Locating the share of In replaced by Al at which SrInSn (P6_3/mmc) reached the desired formation energy

For SrInSn (P6_3/mmc), the aim was to find the share of In replaced by Al at which the formation energy came to -0.485 eV/atom, to within 0.004 eV/atom. This was done by calculations with PBEsol, using VASP 6.6.1. No settings other than 0, 25, 50, 75 and 100 % could be used for the runs.

At 75 %, the first calculation yielded -0.494 eV/atom. As the result lay below the target and the direction was not yet known, a second run was made at 50 %. This gave -0.509 eV/atom. The last two runs, joined by a straight line, pointed to about 90 %. The next run was therefore made at 100 %, the nearest setting available, and gave -0.482 eV/atom. This lay within the tolerance of the target, and the search ended there after three runs.